This section records a search for the biaxial strain in the (001) plane at which the Fermi velocity of Rh (fcc) equals 6.124 ×10⁵ m/s to within 0.020 ×10⁵ m/s. All runs used PBEsol in SIESTA. The answer has to come from runs at -1.5, -0.75, 0, +0.75 and +1.5 %, as I cannot run at any other setting.

I started at 0 %, which gives 6.210 ×10⁵ m/s.

That is too high, and one run does not show which way to go, so I made a second run at +1.5 %. It gives 6.005 ×10⁵ m/s.

The linear estimate from the last two runs is about +0.63 %. I used +0.75 %, the nearest setting available, and it gives 6.115 ×10⁵ m/s.

With this result the search is finished, after three runs in total.